The search covers 10 crystals of space group R-3m, looking for a shear modulus of 101.7 GPa give or take 3.0 GPa. Each candidate is calculated in turn, with PET-OMat-S in UPET 0.3.1. Values of mean nearest-neighbour distance for the candidates come from earlier calculations and are given below.

```
candidate    mean nearest-neighbour distance (Å)
Nb5CN4                                      2.21
Ag2PSe                                      2.65
K4PbP2                                      3.09
Pb5SeS4                                     3.02
FePd                                        2.67
Fe2CoNi                                     2.51
Cs4Ni3HgF12                                 2.27
Nb6MoN7                                     2.20
Li4InAuPb2                                  2.84
CuIr                                        2.66
```

Among crystals of space group R-3m, a larger mean nearest-neighbour distance has mostly gone with a lower shear modulus in earlier results. The search uses this as a guide, within crystals of space group R-3m.

For K4PbP2, the first candidate, the shear modulus is 8.2 GPa. Below the target, so the search moves to a smaller mean nearest-neighbour distance. Nb5CN4, with 2.21 Å, gives 103.4 GPa. This is the crystal in question, and the search ends.